## Finding a crystal with a given longitudinal speed of sound among crystals of three elements

The aim is to identify, among 13 crystals of three elements, one with a longitudinal speed of sound of 5.273 km/s (within 0.100 km/s), calculating candidates one after another with MACE-MPA-0 in MACE. Each candidate's volume per atom has been obtained in earlier calculations. The values are summarised in the following table.

```
candidate   structure  volume per atom (Å³)
Mn3FeRu12       Im-3m                 13.47
ZrHfN          Pmn2_1                 15.77
ScNbO4         P2_1/c                 11.26
Zr5Hf3N8         P3m1                 12.04
Co3Ni2Si10       Immm                 13.10
TaW2B6           R-3m                  8.89
Al2CoRu          P4mm                 12.66
CeNi4Pb          Cmmm                 16.23
CoIrSi2          P2_1                 12.11
MnFe2Ni5         Cmmm                 11.33
ZnCoTe2          R-3m                 21.18
Si3Ge5C2          R3m                 17.69
Li2MgP           Pnma                 16.51
```

For crystals of three elements, earlier results indicate that the longitudinal speed of sound is mostly lower where the volume per atom is larger. This relation was used to choose candidates.

The first candidate is TaW2B6, with a calculated longitudinal speed of sound of 5.796 km/s. As the value is above the target, ScNbO4 is chosen next for its larger volume per atom of 11.26 Å³, and it gives 8.037 km/s. Contrary to the rule of thumb, the value for ScNbO4 lies further from the target, which indicates that the volume per atom alone does not decide the outcome. As the value is above the target, Si3Ge5C2 is chosen next for its larger volume per atom of 17.69 Å³, and it gives 5.261 km/s. The search thus ends with this crystal, which meets the target within the tolerance.